We are looking among 11 crystals of four elements for one with a band gap of 1.0 eV, to within 0.1 eV. Each candidate is calculated separately with PBE in GPAW. We did not relax the structures again here. They come from an earlier relaxation with r2SCAN. The candidates and their known mean atomic mass are listed in the table below.

```json
[
  {"candidate": "SrGeTeO6 (P312)", "mean atomic mass (u)": 42.65},
  {"candidate": "NaCo2CuO4 (C2/m)", "mean atomic mass (u)": 33.55},
  {"candidate": "Cd6Te4SeS (P3)", "mean atomic mass (u)": 107.99},
  {"candidate": "Rb2LiVS4 (Fddd)", "mean atomic mass (u)": 44.63},
  {"candidate": "SrTi3Pb2O9 (Amm2)", "mean atomic mass (u)": 52.64},
  {"candidate": "TiTa2NbN4 (P2/m)", "mean atomic mass (u)": 69.84},
  {"candidate": "TaNbSiC (R3m)", "mean atomic mass (u)": 78.49},
  {"candidate": "ZnHgTeS (P3m1)", "mean atomic mass (u)": 106.41},
  {"candidate": "SiGeAs2O (P2_1)", "mean atomic mass (u)": 53.31},
  {"candidate": "Hf2WSiC4 (P3m1)", "mean atomic mass (u)": 77.12},
  {"candidate": "Na3LiZn2S4 (Imm2)", "mean atomic mass (u)": 33.49}
]
```

Among crystals of four elements, a higher mean atomic mass mostly goes with a smaller band gap, according to earlier results. This tells us where to look first.

The first candidate is SrGeTeO6. Its band gap comes out as 3.2 eV. That is too high, so next we take a crystal with a higher mean atomic mass: ZnHgTeS, whose mean atomic mass is 106.41 u. It gives 0.0 eV. A straight line through the last two results puts the target at a mean atomic mass of about 86.48 u. Of the candidates left, TaNbSiC comes nearest (78.49 u), and it gives 0.0 eV. The result is below the target. We move to a lower mean atomic mass and pick SiGeAs2O (53.31 u), which gives 1.0 eV. That meets the target of 1.0 eV within the tolerance, and the search stops here.